# NaCuS (P4/nmm): the biaxial strain in the (001) plane required for a given density

What biaxial strain in the (001) plane brings the density of NaCuS (P4/nmm) to 4.174 g/cm³, within 0.009 g/cm³? This was settled by calculations with LDA, using VASP 6.6.1. Only 0, +1, +2 and +3 % are available as settings for these runs.

The first run, at 0 %, gave 4.202 g/cm³. So far the value is too high. The next setting, +1 %, was picked on the side indicated by the fact that stretching a crystal usually lowers its density, and it gave 4.155 g/cm³. The search ended without a suitable setting. The results for 0 % and +1 %, which are neighbours among the available settings, enclose the target of 4.174 g/cm³, yet both lie outside the tolerance. +1 % comes closest, at 4.155 g/cm³, and linear interpolation between the two gives about +0.6 % for the target.